Which of these 10 crystals that contain hafnium has a maximum atomic spin moment of 1.200 μB, within 0.008 μB? I calculate the maximum atomic spin moment one candidate at a time, with PBE+D3(BJ) in VASP. Earlier calculations give the mean nearest-neighbour distance of each candidate:

```
candidate,structure,mean nearest-neighbour distance (Å)
Hf2VSe6,C2/m,2.58
HfVSe4,P-3m1,2.58
Hf3V2Se10,P-3m1,2.60
ZrHfV2Te8,P2/m,2.78
ZrHfVTe6,P3m1,2.82
HfVSe2S2,P-3m1,2.52
HfVS4,P2/m,2.41
HfVTe4,P2/m,2.76
ZrHf2VSe8,P-3m1,2.63
HfVTe2Se2,Pm,2.62
```

Earlier results for crystals that contain hafnium show that those with a larger mean nearest-neighbour distance mostly have a larger maximum atomic spin moment. I use this to choose candidates.

Starting with ZrHfVTe6: 1.401 μB.

The result is above the target, so the next pick has a smaller mean nearest-neighbour distance. That is Hf3V2Se10, with 2.60 Å, and it gives 1.273 μB.

Too high. Moving to a smaller mean nearest-neighbour distance, the next choice is HfVSe2S2 (2.52 Å), which yields 1.199 μB.

This crystal meets the target. Done after three runs.